## Selecting from chlorine-doped crystals by change in volume per atom

The task: find one of 10 chlorine-doped crystals whose change in volume per atom is 3.12 %, within 0.20 %. We calculate candidates one by one with CHGNet 0.3.0 in the chgnet package. We already know the distance to the site's neighbours of every candidate from earlier calculations. Here they are.

```
candidate   crystal structure                      defect  mean distance to neighbours (Å)
Si2N2O                 Cmc2_1  Cl-doped, cell of 30 atoms                            2.236
AlP               zinc blende  Cl-doped, cell of 54 atoms                            2.657
GaSb              zinc blende  Cl-doped, cell of 32 atoms                            2.787
Si                    diamond  Cl-doped, cell of 32 atoms                            2.820
AlGaCu2S4               I-42m  Cl-doped, cell of 32 atoms                            2.814
ZrO2                   P2_1/c  Cl-doped, cell of 24 atoms                            2.632
TiIrO4                   Cmmm  Cl-doped, cell of 24 atoms                            2.341
ZnInAsTe                  R3m  Cl-doped, cell of 28 atoms                            2.823
SrS                 rock salt  Cl-doped, cell of 32 atoms                            3.119
Al2Ga2GeO8               C2/m  Cl-doped, cell of 26 atoms                            2.199
```

Earlier results for chlorine-doped crystals show that those with a larger distance to the site's neighbours mostly have a smaller change in volume per atom. We use this to guide the choice.

First we calculate Cl-doped SrS. We get -0.28 %.

Below the target. Next comes Cl-doped GaSb, with a smaller distance to the site's neighbours of 2.787 Å. It gives -0.08 %.

The result lies below the target. The next candidate needs a smaller distance to the site's neighbours. We take Cl-doped TiIrO4 (2.341 Å) and get 3.24 %.

This crystal fits the target of 3.12 %. We end the search here.